Finding the strain along [001] under uniaxial stress that gives HfSnS4 (C2/m) a target density

We looked for the strain along [001] under uniaxial stress that brings the density of HfSnS4 (C2/m) to 5.35 g/cm³ (tolerance 0.01 g/cm³), calculating with PBE+D3(BJ) in VASP 6.6.1. Only -3.6, -2.4, -1.2 and 0 % can be used as settings for the runs.

At -3.6 % the result is 5.38 g/cm³. The current value is too high. As stretching a crystal usually lowers its density, -1.2 % is the sensible next step, and it gives 5.32 g/cm³. From the last two runs, a linear estimate gives roughly -2.4 %. The run at -2.4 %, the closest available, yields 5.35 g/cm³. That falls within the tolerance, which ends the search after three runs.